### Finding the biaxial strain in the (001) plane that gives Pd2As (Cmc2_1) its target strain normal to the plane

Goal: find the biaxial strain in the (001) plane at which the strain normal to the plane of Pd2As (Cmc2_1) reaches 0.81 %, within 0.20 %. We run PBE calculations in VASP 6.6.1. We can run the calculations only at -1.5, -0.75, +0.75 and +1.5 %.

The run at -1.5 % gives 1.71 %. We know that a crystal that is stretched in a plane usually gets thinner across it. With the value too high, the next setting is +0.75 %, and it returns -0.77 %. Drawing a straight line through the last two points puts the target near -0.68 %. At -0.75 %, the nearest option, we obtain 0.80 %. That lies close enough to 0.81 %, and the search ends after three runs.

Here are the runs from this entry, in the order they ran.

| strain (%) | normal strain (%) |
|---|---|
| -1.5 | 1.71 |
| 0.75 | -0.77 |
| -0.75 | 0.80 |